This search targets an in-plane stress of -10.43 GPa (within 0.90 GPa) for KNbO3 (cubic perovskite) by varying the biaxial strain in the (001) plane. All runs use PBEsol in Quantum ESPRESSO. For this question I was limited to -2, -1, +1 and +2 %.

The initial run at +2 % gives a value of 8.39 GPa. At this point my result was too high. It is known that more stretching needs more tensile stress, so the next setting I chose was +1 %, and it yielded 4.42 GPa. The last two runs, joined by a straight line, put the target at roughly -2.7 %. At -2 %, the nearest available setting, I find -10.56 GPa. This is close enough to -10.43 GPa to meet the tolerance, and I stopped there.